We want to find the strain along [001] under uniaxial stress at which TiGa (P4/mmm) has a volume per atom of 15.059 Å³, within 0.010 Å³. The runs are done with PBEsol in VASP. Keep in mind that calculations are available only at -2.4, -1.2, 0, +1.2 and +2.4 %, so the answer has to be one of these settings.

The calculation at 0 % comes out at 15.113 Å³. So far the result is too high. Recall that stretching a crystal usually gives it more volume. Following that, we try −1.2 % next and obtain 15.056 Å³. That is close enough to the target of 15.059 Å³, and the search ends after two runs. If we interpolate between the runs, we expect precisely 15.059 Å³ at about −1.14 %.